The aim is to find the pressure that gives Lu6CdAu (Pm-3) a density of states near the Fermi level of 0.860 states/eV per atom, to within 0.008 states/eV per atom. Runs with r2SCAN in VASP settle the question. The crystal structures were relaxed with PBE before these calculations. Runs are available only at the following settings: 0, 2, 4 and 6 GPa.

The first run, at 0 GPa, gives 0.985 states/eV per atom. A first run at the edge of the range gave too high a value. There is nothing further out to try, so the search moves inward to 2 GPa, which yields 0.918 states/eV per atom. Drawing a straight line through the last two results puts the target near 3.7 GPa. The closest setting on offer is 4 GPa, and it gives 0.862 states/eV per atom. That is within the tolerance, so the search ends here.